**Finding the biaxial strain in the (0001) plane at which AlAs (wurtzite) reaches a wanted volume per atom**

At which biaxial strain in the (0001) plane does the volume per atom of AlAs (wurtzite) reach 24.6 Å³, within 0.1 Å³? We answer this with rev-vdW-DF2 calculations in CP2K 2026.2. Runs can be performed at -3, -1.5, 0, +1.5 and +3 %, but not at any intermediate setting.

A first run at 0 % gives 23.5 Å³. Because stretching a crystal usually gives it more volume, a value that is too low points toward +3 %. That run gives 24.6 Å³. This lies within the tolerance, which completes the search.